The goal: among 11 point defects in crystals that contain beryllium, find a change in volume per atom of 5.632 %. Within 0.100 % is fine. The change in volume per atom comes from PBE, run in the unnamed plane-wave code, candidate by candidate.

Earlier calculations gave the distance to the site's neighbours for every candidate. The table lists them.

| candidate | crystal structure | defect | mean distance to neighbours (Å) |
|---|---|---|---|
| Be2Al3GaO8 | Pm | Cd-doped, cell of 42 atoms | 2.1099 |
| BeCdSn2P4 | I-4 | In-doped, cell of 32 atoms | 2.5590 |
| BeCdTeSe | P3m1 | Sb-doped, cell of 36 atoms | 2.5622 |
| Zn3Be2Te3Se2 | R3m | Sb-doped, cell of 30 atoms | 2.5723 |
| BaBe3O4 | P-62c | Cl-doped, cell of 64 atoms | 2.0879 |
| MgBe3O4 | I-42m | Ga-doped, cell of 64 atoms | 2.0007 |
| BeF2 | P3_121 | B-doped, cell of 27 atoms | 1.4252 |
| Be3CuO4 | Amm2 | N-doped, cell of 32 atoms | 1.6804 |
| MgBe8CdCu2 | P-4m2 | Pd-doped, cell of 48 atoms | 2.6446 |
| Ca2Be4As3P | Cm | Se-doped, cell of 50 atoms | 2.4212 |
| YNbBe2SiGe | P3m1 | 25% Sb | 2.3347 |

We look at earlier results for point defects in crystals that contain beryllium. Those with a larger distance to the site's neighbours mostly show a smaller change in volume per atom. So we choose with that in mind.

Start with N-doped Be3CuO4. It comes out at 0.205 %. The value is too low, so we move to a smaller distance to the site's neighbours. We take B-doped BeF2 (1.4252 Å) and get 5.662 %. So this is the crystal we were looking for.